Matching a desired band gap among crystals that contain tin

Among 10 crystals that contain tin, the search looks for one whose band gap comes to 1.7 eV, give or take 0.1 eV, calculating candidates one by one with LDA in PySCF. Before these calculations, the crystal structures had been relaxed with a different method, PBEsol. What is known beforehand is the mean atomic mass of each crystal, listed in the table below.

| candidate | structure | mean atomic mass (u) |
|---|---|---|
| CdSnAsP | R3m | 84 |
| Sr2ZrSnO6 | P4/mmm | 48 |
| YSn3 | Cu3Au type | 111 |
| SnSiO4 | Cmmm | 35 |
| SrSnO3 | R-3c | 51 |
| SiSn3 | P-4m2 | 96 |
| SnO2 | rutile | 50 |
| SnO2 | P3_221 | 50 |
| BaSnCO | P3m1 | 71 |
| SnSe | rock salt | 99 |

Among crystals that contain tin, the mean atomic mass and the band gap tend to move in opposite directions in earlier results, so a higher mean atomic mass points to a smaller band gap. This helps decide where to look.

To start with, SiSn3 is calculated and gives 0.0 eV. Being too low, the result points towards a lower mean atomic mass, so SrSnO3 is tried next. Its mean atomic mass is 51 u, and it yields 1.7 eV. This result is close enough to the target of 1.7 eV, which makes this crystal the one sought.